We calculate the formation energy of 14 crystals that contain tellurium one by one with PBEsol in VASP 6.6.1 until one reaches -0.9634 eV/atom within 0.0300 eV/atom.

The table below lists the mean atomic mass of each candidate, which is already known.

| candidate | structure | mean atomic mass (u) |
|---|---|---|
| LiZnPTeSe3 | P1 | 66.83 |
| Mg3Te2S | I-4m2 | 60.03 |
| Mg2Zn2TeSe3 | Pm | 67.99 |
| ZnHg2PbTe4 | P1 | 148.02 |
| Sn5TeSe2S2 | R-3m | 94.32 |
| ZnPb3Te4 | Cmmm | 149.67 |
| Zn4BeCdHg2Te4Se4 | Fmm2 | 100.65 |
| Zr2FeBiTe2 | P-4m2 | 117.08 |
| MgNiTe2 | P-4m2 | 84.55 |
| Na3CaYTe4 | P-43m | 78.71 |
| Cs2CdTe2O6 | R-3m | 66.31 |
| YTlTe2 | I4/mcm | 137.12 |
| K2Li2TeS | Imma | 41.96 |
| Pb2TeSe | P4/nmm | 155.24 |

Earlier results for crystals that contain tellurium show that those with a higher mean atomic mass mostly have a higher formation energy, and this guides the choice.

First we calculate ZnPb3Te4 and obtain -0.2706 eV/atom. The result is too high, so we move to a crystal with a lower mean atomic mass: Na3CaYTe4, with 78.71 u. It gives -0.9490 eV/atom. The result identifies this crystal as the one sought, which completes the search.